For TiN (rock salt), the share of Ti replaced by V giving a density of 5.44 g/cm³, within 0.03 g/cm³, was sought. The runs used SevenNet-l3i5 in SevenNet. Runs were available for 0, 25, 50, 75 and 100 %, and only for these.

At 50 %, the starting point, the result was 5.67 g/cm³. A second run was made at 0 %, because the value was too high and one run did not show the direction. This run gave 5.35 g/cm³. A linear estimate from the last two runs put the target at about 14 %. The run was made at 25 %, the closest setting available, and gave 5.50 g/cm³. Neither 0 % nor 25 % gave a result within the tolerance, although the target of 5.44 g/cm³ lay between their results and no available setting lay between them. The closest result was 5.50 g/cm³, for 25 %. A straight line between the two results reached the target at about 15 %.